This section seeks, among 10 crystals of space group Pmm2, a crystal whose formation energy equals -0.524 eV/atom to within 0.070 eV/atom, with each candidate calculated in turn using PBE as implemented in VASP 6.6.1.

Each candidate's mean atomic mass is available beforehand and is given in the following table.

| candidate | mean atomic mass (u) |
|---|---|
| HfTaSiGe | 115.0 |
| NaInTeS | 74.4 |
| NbFePb2O6 | 65.9 |
| HfSn3O8 | 55.2 |
| Zr2Pb2Br3N3 | 87.9 |
| ZnFeNiAg | 71.9 |
| AlGaIn2As4 | 78.3 |
| AlCuRh2 | 74.1 |
| Al2Cd3Pd3 | 88.8 |
| In3Ag3Sb2 | 113.9 |

Among crystals of space group Pmm2, a higher mean atomic mass has mostly gone together with a higher formation energy in earlier results, which provides a guide for the search. Starting with HfTaSiGe, the calculation gives a formation energy of -0.276 eV/atom. The result lies above the target, so the next candidate should have a lower mean atomic mass. This is In3Ag3Sb2, whose mean atomic mass is 113.9 u, and it yields 0.054 eV/atom. With In3Ag3Sb2, the result moves away from the target rather than towards it, indicating that the mean atomic mass is not the whole story. The search continues with the remaining candidates. Because the value exceeds the target, Al2Cd3Pd3 is tried next, since its mean atomic mass of 88.8 u is lower. It returns -0.315 eV/atom. A linear estimate based on the last two results suggests a mean atomic mass of about 74.6 u. Of the remaining crystals, NaInTeS (74.4 u) lies nearest to this, and its result is -0.515 eV/atom. The search therefore ends with this crystal, which matches the target of -0.524 eV/atom after four runs.